Worked example: finding the pressure at which Nb3Co8Mo (P-4m2) reaches a chosen lattice parameter c

The task: find the pressure at which Nb3Co8Mo (P-4m2) has a lattice parameter c of 6.7077 Å, give or take 0.0060 Å. Each trial is a SevenNet-0 calculation run in SevenNet. Only the settings 0, 3, 6 and 12 GPa are open to us, so we work with these.

Our first try is at 0 GPa, and it comes out at 6.7193 Å.

With the result too high, we use a piece of physics: pressure usually shortens the lattice parameters. That puts the next setting at 6 GPa, and the calculation gives 6.6641 Å.

The results at 0 GPa and 6 GPa lie on either side of the target. A run at 3 GPa, between them, gives 6.6905 Å.

Neither 0 GPa nor 3 GPa gives a result within the tolerance, although the target of 6.7077 Å lies between them and they are neighbouring settings. The nearer one is 0 GPa, at 6.7193 Å. If we join the two results with a straight line, the target is reached at about 1.2 GPa.